## Data for Si5GeN8 (Pm): strain normal to the plane against biaxial strain in the (001) plane

Calculations with PBEsol in VASP were used to determine the biaxial strain in the (001) plane at which the strain normal to the plane of Si5GeN8 (Pm) reaches −0.745 %, within 0.100 %. No settings other than -2, -1, +1 and +2 % were considered in the calculations.

The search is started at +2 %, where −1.506 % is obtained.

The next run used +1 %, which gave −0.751 %. This setting was chosen on the side indicated by physics, since a crystal that is stretched in a plane usually gets thinner across it and the preceding value was too low. This value lies within the tolerance, so the search was concluded after two runs.